At which pressure does the lattice parameter a of GeSn (wurtzite) reach 4.2912 Å, within 0.0020 Å? We answer this with r2SCAN calculations in the unnamed code. The settings available for the runs are 0, 0.5, 1 and 1.5 GPa, and no others.

We start at 1.5 GPa and get 4.2800 Å.

The current value is too low. From physics, pressure usually shortens the lattice parameters. That points us to 1 GPa, and the run gives 4.2922 Å.

That result is close enough to the target of 4.2912 Å, and we stop after two runs.